Finding the pressure that gives BN (zinc blende) its target band gap

At which pressure does the band gap of BN (zinc blende) hit 9.76 eV, within 0.01 eV? We find out by running GFN1-xTB calculations in tblite. The settings available for runs are 0, 1.5, 3 and 4.5 GPa, and only those.

Our first run is at 4.5 GPa. It comes out at 9.89 eV.
Run one was already at the end of the range, and the value was too high. That leaves one direction to go, so the next run used 3 GPa. Result: 9.85 eV.
A linear estimate from the last two points puts the target near -0.4 GPa, so we run the closest setting, 0 GPa, and get 9.76 eV.
That result is within the tolerance, which wraps up the search after three runs.